Finding the strain along [1-100] under uniaxial stress that gives BaSrMn2O6 (P-6m2) a chosen transverse strain

Using VASP with PBE, we search for the strain along [1-100] under uniaxial stress at which BaSrMn2O6 (P-6m2) reaches a transverse strain of -0.49 %, within 0.05 %. Calculations are available only at the following settings: -2.4, -1.2, +1.2 and +2.4 %.

The search begins at +1.2 %, where the result is -0.26 %. The value so far is too high. Since a crystal that is stretched in one direction usually shrinks across it, the next setting should lie on the side this indicates, so we try +2.4 %. It gives -0.50 %.

This lies close enough to the target, and we stop here. Interpolated between the runs, the value would equal -0.49 % at about +2.35 %.